The task: find, among 9 films that contain antimony, a crystal whose ionisation energy comes within 0.030 eV of 5.007 eV. VASP 6.6.1 computes one candidate after the other with HSEsol. We take the structures as relaxed with PBEsol and do not relax them again.

The table below shows the band gap of every candidate, taken from earlier calculations.

\begin{tabular}{lrrr}
\hline
candidate & crystal structure & film & band gap (eV) \\
\hline
GaInSb2(11-20) & P3m1 & 4.5 Å & 1.9 \\
Ga2In2SbAsN2(11-20) & – & 7 Å, Sb at the surface & 0.4 \\
AlIn2Sb2As(11-20) & P3m1 & 6.6 Å & 0.7 \\
Ga3SbAs2(11-20) & P3m1 & 8.3 Å & 1.4 \\
Ge2BiSbTe5(010) & Cm & 12.1 Å & 1.0 \\
BiSb(11-20) & R3m & 13.3 Å & 0.4 \\
In3SbAsP(11-20) & P3m1 & 8.7 Å & 1.5 \\
In20Sb2As3P15(11-20) & – & 10 Å, Sb at the surface & 1.4 \\
InSb(10-10) & – & 12 Å, Sb at the surface & 1.2 \\
\hline
\end{tabular}

In earlier results for films that contain antimony, candidates whose band gap is larger mostly have an ionisation energy that is higher. This guides which one the search tries.

1. For GaInSb2(11-20), the first candidate, the calculation returns 5.511 eV.
2. Too high. We turn to Ge2BiSbTe5(010), whose band gap is smaller at 1.0 eV, and obtain 4.989 eV.

With that, the search finds its crystal and ends.